# Which pressure gives TaNb3O8 (C222) the wanted density

The task is to find the pressure that gives TaNb3O8 (C222) a density of 7.109 g/cm³ within 0.030 g/cm³. Each run is a PBEsol calculation in VASP. We can run the calculations at 0, 4, 8 and 16 GPa and at no other setting.

The first run is at 0 GPa and gives 6.939 g/cm³. So far the value is too low. The next setting follows from the fact that pressure raises the density, which points to 4 GPa. Its result is 7.096 g/cm³. That result is within the tolerance of the target, which ends the search.